# Screening crystals of space group Cm that contain carbon for a given formation energy

Among 10 crystals of space group Cm that contain carbon, the search looks for a formation energy of −0.210 eV/atom, allowing 0.050 eV/atom. Each candidate is calculated separately with r2SCAN in GPAW.

Candidates, with their mean atomic mass as already known:

```
candidate,mean atomic mass (u)
Si8GeSn2C,45.6
Ta2Nb2CN3,75.2
HfSi2Ge2C,65.3
SiGe4SnC6,42.4
Si7Ge2SnC2,40.4
W2MoC3,83.3
Hf8C3N3,107.6
Si3GeSnC,47.9
Zr2Ta4WC7,83.9
WMo2C3,68.6
```

Earlier results for crystals of space group Cm that contain carbon show that those with a higher mean atomic mass mostly have a lower formation energy. This guides the choice of candidates.

The first candidate is Hf8C3N3. Its formation energy comes out as −1.309 eV/atom.

This is too low, so the next candidate has a lower mean atomic mass: WMo2C3, with 68.6 u. It gives −0.220 eV/atom.

The crystal meets the criterion, so no further candidate is needed. Total: two runs.